## A worked example: share of Ge replaced by Si and the lattice parameter b of ZrGe3O8 (P2/m)

Our question: at what share of Ge replaced by Si does the lattice parameter b of ZrGe3O8 (P2/m) reach 2.82 Å, within 0.01 Å? We answer it with PBEsol calculations in GPAW 26.7.0. The answer must come from the settings we can actually run. Those are 0, 33.3, 66.7 and 100 %, and only those.

We start at 0 %. The result is 2.98 Å. We started at the extreme setting. The value was too high. So we can only move in one direction, and 66.7 % comes next. It gives 2.87 Å. From a straight line through the last two results, we expect the target near 97 %. The nearest setting on offer is 100 %. There we get 2.82 Å. That is within the tolerance, so the search ends.